The volume per atom of In2NiSnO6 (P-6m2) was to be brought to 12.35 Å³, within 0.02 Å³, by choosing the biaxial strain in the (0001) plane. Each run used PBEsol in VASP 6.6.1. Runs were possible only at 0, +1.2, +2.4 and +3.6 %.

The first run, at +2.4 %, gave 12.65 Å³.
The last value came out too high. As stretching a crystal usually gives it more volume, the appropriate side was clear, and 0 % produced 12.34 Å³.
The tolerance was met at this point, and the search for 12.35 Å³ was complete.
Between the runs, 12.35 Å³ itself corresponded to about +0.08 %, by interpolation.